What pressure gives Cu3AsSe3S (R3m) a lattice parameter c of 9.2648 Å, within 0.0090 Å? PET-MAD-S 1.6 calculations in UPET provide the answer. The choice is limited to 0, 1, 2 and 4 GPa, since runs are possible only there.

A first run at 0 GPa yields 9.4383 Å. The value so far is too high. Since pressure usually shortens the lattice parameters, the next setting is 1 GPa, which gives 9.3905 Å.

The last two runs, joined by a straight line, point to about 3.6 GPa. At 4 GPa, the nearest available setting, the value is 9.2654 Å. The search therefore ends, since the result is within the tolerance.